# Finding the pressure that gives LaLuAl2O6 (P4/mmm) a set lattice parameter a

At which pressure would the lattice parameter a of LaLuAl2O6 (P4/mmm) come to 3.697 Å, within 0.003 Å? We answered this with PBEsol runs in VASP. Only the settings 0, 3, 6 and 12 GPa were accessible to the calculations.

At 0 GPa, the first result was 3.716 Å. The result so far was too high. It is known that pressure usually shortens the lattice parameters, so 3 GPa was chosen next and gave 3.699 Å. The run at 3 GPa gave 3.699 Å, which met the target of 3.697 Å, after two runs.